Which of the crystals that contain sulfur has the desired minimum direct gap?

Among 10 crystals that contain sulfur, the search is for a crystal with a minimum direct gap of 2.008 eV, allowing 0.070 eV. Each candidate's minimum direct gap is computed in turn with r2SCAN+rVV10 in VASP. The crystal structures used here had previously been relaxed with PBEsol. As a guide, the following table gives the mean atomic mass of each crystal, already known.

```
candidate  structure  mean atomic mass (u)
MgCd2S3        I-4m2                    58
MgZnSeS          R3m                    50
SnPbTeS          R3m                   121
Cu2GeS3           Cc                    49
Ge3TeSeS          Cm                    76
Cs2S3         Cmc2_1                    72
CdZnS2           R3m                    60
Cd4GeS6           Cc                    65
Mg2TeS           R3m                    52
Zn3HgPbS5        R3m                    76
```

For crystals that contain sulfur, earlier work suggests a general tendency: where the mean atomic mass is higher, the minimum direct gap is mostly smaller. The search makes use of this.

The first calculation, for Zn3HgPbS5, yields 1.471 eV. Too low, then. Moving to a lower mean atomic mass leads to CdZnS2 (60 u), for which the calculation returns 1.830 eV. The target should lie near a mean atomic mass of 52 u, by a straight line through the last two results. Mg2TeS has 52 u, the nearest value left. The calculation gives 1.983 eV. With this value close to 2.008 eV, the search has found its crystal after three runs.